**Which biaxial strain in the (0001) plane yields the wanted density for Ga3InSbN3 (P3m1)**

The density of Ga3InSbN3 (P3m1) should come to 6.54 g/cm³, within 0.02 g/cm³. The biaxial strain in the (0001) plane that achieves this is sought with rev-vdW-DF2 in VASP 6.6.1. Runs are possible only at -2, -1, 0, +1 and +2 %.

At 0 %, the first result is 6.34 g/cm³. So far the result is too low, and stretching a crystal usually lowers its density. That points to -1 %, which gives 6.45 g/cm³. By a linear estimate, the target lies near -1.8 %. The next run uses the nearest setting, -2 %, and returns 6.55 g/cm³. Close enough to 6.54 g/cm³. The search stops after three runs.